I looked for a crystal among 8 crystals of space group Fddd with a minimum direct gap of 1.5 eV, give or take 0.1 eV. Each candidate was calculated in turn with PBEsol in GPAW 26.7.0. All structures come from an earlier relaxation with PBE.

For each candidate the mean atomic mass is already known and given here.

| candidate | mean atomic mass (u) |
|---|---|
| Na2PtO3 | 48.18 |
| Na2TeO4 | 33.94 |
| Na2SO4 | 20.29 |
| InOF | 49.94 |
| Na2SeO4 | 26.99 |
| Rb2Pd3Te4 | 111.18 |
| YHO | 35.30 |
| InHO | 43.94 |

Among crystals of space group Fddd, a higher mean atomic mass has mostly gone with a smaller minimum direct gap in earlier results, so I let that guide which candidate to try.

1. The first candidate is Na2TeO4, and its minimum direct gap comes out as 2.3 eV.
2. Too high. I moved to InOF, whose mean atomic mass is higher at 49.94 u, and got 1.2 eV.
3. From a linear estimate over the last two runs, the mean atomic mass should be about 45.58 u. The closest remaining candidate is InHO at 43.94 u, which gives 2.1 eV.
4. A straight line through the last two results puts the target at a mean atomic mass of about 47.94 u. The nearest candidate left is Na2PtO3 (48.18 u), and it gives 1.5 eV.

This crystal is the match, and the search is finished after four runs.